Target: a lattice parameter a of 4.024 Å for Ga2In3AsP4 (R3m), with a tolerance of 0.006 Å. We vary the pressure and calculate each case with PBEsol in VASP. Any run has to use one of 0, 2, 4 and 8 GPa. Settings in between are not available.

We start at 0 GPa and get 4.064 Å.
The current value is too high, and pressure usually shortens the lattice parameters. So the next run uses 4 GPa. The result is 3.993 Å.
Fit a straight line to the last two results and the target lands at roughly 2.3 GPa. At 2 GPa, the nearest setting, we get 4.027 Å.
The result matches 4.024 Å within the tolerance, which ends the search after three runs.

All the runs so far appear below, from first to last.

```
pressure (GPa)  a (Å)
0               4.064
4               3.993
2               4.027
```